We search for the pressure that brings the mean nearest-neighbour distance of TiCoSb (half-Heusler) to 2.5442 Å, within 0.0020 Å, using MACE-MPA-0 calculations in MACE 0.3.16. Calculations are available only at 0, 2, 4 and 6 GPa.

The run at 0 GPa comes first and gives 2.5481 Å.

As the value is too high and pressure usually brings the atoms closer together, the next run uses 2 GPa. The result is 2.5379 Å.

The target of 2.5442 Å lies between the results for 0 GPa and 2 GPa, which are neighbouring settings, yet neither result is within tolerance. The search ends without a match. The nearest result, 2.5481 Å, comes from 0 GPa. Linear interpolation places the target at about 0.8 GPa.